Which share of In replaced by Ga brings the volume per atom of InP (rock salt) to 19.49 Å³, give or take 0.20 Å³? The answer comes from PBEsol calculations in the unnamed code. The data set covers 0, 25, 50, 75 and 100 % and no intermediate settings.

The first run, at 75 %, gives 17.54 Å³. Too low so far. A single point cannot tell which way the value moves, so another run is made at 25 %, giving 19.46 Å³. The run at 25 % meets the target with 19.46 Å³. In total, two runs were needed.